Search over biaxial strain in the (100) plane for a target band gap of ZnCdSi2As4 (I-4)

At which biaxial strain in the (100) plane does ZnCdSi2As4 (I-4) reach a band gap of 1.30 eV, within 0.01 eV? This is determined by calculations with r2SCAN in the unnamed code. Calculations are available only at -1, 0, +1 and +2 %.

The first run, at -1 %, gives 1.34 eV.

After the first run, at a boundary setting, the value exceeded the target. The search continues on the one remaining side with 0 %, which yields 1.30 eV.

The result matches 1.30 eV within the tolerance. The search ends after two runs.